Which of 9 crystals of space group C222 has a band gap of 1.65 eV, within 0.20 eV? The band gap is calculated for one candidate at a time with RPBE in GPAW. All structures are those obtained by prior relaxation with PBE.

Each candidate's mean atomic mass, known in advance, is given below.

```json
[
  {"candidate": "TiSi2O6", "mean atomic mass (u)": 22.2},
  {"candidate": "NbSi2O6", "mean atomic mass (u)": 27.2},
  {"candidate": "ZrSi2O6", "mean atomic mass (u)": 27.0},
  {"candidate": "ZrTa2MoSi8", "mean atomic mass (u)": 64.5},
  {"candidate": "Sn2CO6", "mean atomic mass (u)": 38.4},
  {"candidate": "ZrTi2MoSi8", "mean atomic mass (u)": 42.3},
  {"candidate": "MgZn2O3", "mean atomic mass (u)": 33.8},
  {"candidate": "HfSi2O6", "mean atomic mass (u)": 36.7},
  {"candidate": "Si2SnO6", "mean atomic mass (u)": 30.1}
]
```

Candidates are selected according to a trend among crystals of space group C222: earlier results show that a higher mean atomic mass mostly goes with a smaller band gap. Starting with Si2SnO6, the result is 3.24 eV. To lower the result, Sn2CO6, with a higher mean atomic mass of 38.4 u, is calculated next: 1.68 eV. It is thus the crystal sought, found after two runs.